### Finding a crystal of the desired substitution energy among aluminium-doped crystals

Calculations with PET-OMAD-S in UPET were made one candidate at a time to find which of 12 aluminium-doped crystals had a substitution energy of 0.56 eV, with a tolerance of 0.10 eV.

The change in volume per atom of each candidate was known from earlier calculations and is listed in the following table.

```json
[
  {"candidate": "CdZnS2", "crystal structure": "P-4m2", "defect": "Al-doped, cell of 32 atoms", "change in volume (%)": -1.006},
  {"candidate": "In2CdO4", "crystal structure": "spinel", "defect": "Al-doped, cell of 28 atoms", "change in volume (%)": -3.342},
  {"candidate": "Si7Ge3", "crystal structure": "R3m", "defect": "Al-doped, cell of 30 atoms", "change in volume (%)": 0.999},
  {"candidate": "Mg2Zn5O7", "crystal structure": "R3m", "defect": "Al-doped, cell of 42 atoms", "change in volume (%)": -0.216},
  {"candidate": "Pt2SiGe", "crystal structure": "Pmn2_1", "defect": "Al-doped, cell of 32 atoms", "change in volume (%)": -0.350},
  {"candidate": "Si4Ge2SnC3", "crystal structure": "R3m", "defect": "Al-doped, cell of 30 atoms", "change in volume (%)": -0.097},
  {"candidate": "TiSi2", "crystal structure": "Cmcm", "defect": "Al-doped, cell of 30 atoms", "change in volume (%)": 0.540},
  {"candidate": "Ca3Rh4Sn13", "crystal structure": "Pm-3n", "defect": "Al-doped, cell of 40 atoms", "change in volume (%)": -0.521},
  {"candidate": "ZnCdSe2", "crystal structure": "P-4m2", "defect": "Al-doped, cell of 32 atoms", "change in volume (%)": 0.680},
  {"candidate": "VZn3", "crystal structure": "Cu3Au type", "defect": "Al-doped, cell of 32 atoms", "change in volume (%)": 0.285},
  {"candidate": "ZrB2", "crystal structure": "P6/mmm", "defect": "Al-doped, cell of 24 atoms", "change in volume (%)": 4.673},
  {"candidate": "TiN", "crystal structure": "rock salt", "defect": "Al-doped, cell of 32 atoms", "change in volume (%)": -0.448}
]
```

In choosing among the candidates, use was made of earlier results for aluminium-doped crystals: those with a larger change in volume per atom had mostly shown a higher substitution energy.

For Al-doped CdZnS2, the first candidate, the substitution energy was −0.54 eV.

Too low a value led to Al-doped VZn3, whose change in volume per atom of 0.285 % was larger. The calculation gave −0.49 eV.

The value lay below the target. The next candidate therefore had a larger change in volume per atom: Al-doped Si7Ge3, with 0.999 %, which gave 0.58 eV.

This result met the target of 0.56 eV within the tolerance, so the crystal sought had been identified after three runs.